# A target band gap among crystals that contain germanium

Among 11 crystals that contain germanium, the task is to identify a crystal whose band gap equals 1.338 eV within 0.200 eV. Each candidate in turn is calculated with PBEsol in Quantum ESPRESSO. Before these calculations, the structures were relaxed with a different method, PBE. The known values of the mean atomic mass for the candidates are collected in the following table.

```
candidate           mean atomic mass (u)
Si2Ge5Sn (Cm)                      67.25
NiPdGe2 (P2_1/m)                   77.59
Si2GeSnO8 (C2)                     31.29
SrGeO3 (R32)                       41.65
ZnGeAs2 (R3m)                      71.96
Li2CdGeSe4 (I-42m)                 64.35
SiGe3O8 (P2/m)                     31.16
Ge3SnTe4 (Cmmm)                   105.88
Si2Ge3Sn3 (P3m1)                   78.77
Zr3GeO8 (I-42m)                    39.52
SiGeO4 (R-3m)                      27.45
```

For crystals that contain germanium, it is known from earlier results that the mean atomic mass and the band gap mostly move in opposite directions: those with a higher mean atomic mass tend to have a smaller band gap. This served as a guide in choosing.

Starting with Zr3GeO8, the calculated band gap is 3.982 eV. Since the result lies above the target, the next candidate should have a higher mean atomic mass. This is Si2Ge3Sn3, with 78.77 u, and its calculation gives 0.000 eV. By a linear estimate from the last two runs, the target lies at a mean atomic mass of about 65.58 u. The calculation for the nearest remaining candidate, Li2CdGeSe4 with 64.35 u, gives 1.224 eV. With this result the search is complete: this crystal is the one that was looked for, and it took three runs to find it.